## Search for the biaxial strain in the (001) plane that gives WSb2O6 (Aea2) a target density

For WSb2O6 (Aea2), the biaxial strain in the (001) plane is varied until the density equals 7.696 g/cm³ within 0.020 g/cm³. All runs use LDA in the unnamed plane-wave code. Calculations are possible at -3, -2, -1 and 0 % and at no other setting.

First, 0 % is tried, giving 7.389 g/cm³.

The value so far is too low. Since stretching a crystal usually lowers its density, −1 % was run next. It gave 7.493 g/cm³.

A straight line through the two latest results meets the target at about −3.0 %. The setting −3 % is taken as nearest and gives 7.694 g/cm³.

With this, the target of 7.696 g/cm³ is matched within the tolerance. The search ends here.